**Tuning the lattice parameter c of Hf2NbVC4 (Pmmm) by share of C replaced by N**

At which share of C replaced by N does the lattice parameter c of Hf2NbVC4 (Pmmm) reach 6.3645 Å, within 0.0030 Å? This was determined by PET-OMat-S calculations in UPET. The setting may take the values 0, 6.25, 12.5 and 25 % and no others.

A first calculation at 12.5 % gives a value of 6.3306 Å. Being below the target, the first value does not by itself indicate how to proceed, so 0 % is tried next and gives 6.3656 Å. This value meets the target within the tolerance, and the search is therefore complete. By interpolation between the calculated points, the value 6.3645 Å corresponds to approximately 0.39 %.